Which strain along [110] under uniaxial stress gives ZnCu2SiTe4 (I-42m) a density of 5.651 g/cm³, within 0.007 g/cm³? Runs with PET-MAD-S 1.6 in UPET settle it. Runs are possible only at the following settings: -3, -1.5, 0, +1.5 and +3 %.

The search starts at -3 %, with a result of 5.769 g/cm³. -1.5 % comes next, because stretching a crystal usually lowers its density and the value so far is too high. It gives 5.730 g/cm³. A straight line through the two latest runs points to about +1.5 %. The run at +1.5 %, closest to it, gives 5.654 g/cm³. Close enough to the target. Search finished after three runs.